Calculations with PBEsol in VASP are used to find at which biaxial strain in the (0001) plane the birefringence of Sr3HfTi2O9 (P-3m1) comes to -0.0265, within 0.0040. Runs could be performed at -3, -1.5, 0, +1.5 and +3 % and at no other settings.

At 0 %, the first run yields -0.0081.

Too high as it stands, the result leaves the direction open, so the next run is placed at -3 %. It gives 0.0313.

A straight line through the last two runs reaches the target at about +1.4 %. The nearest available setting is +1.5 %, which gives -0.0281.

With -0.0281 at +1.5 %, the search ends after three runs.

Listed below, in order of execution, are all the runs discussed so far.

```
strain (%)  birefringence, extraordinary less ordinary index
0                                                    -0.0081
-3                                                    0.0313
1.5                                                  -0.0281
```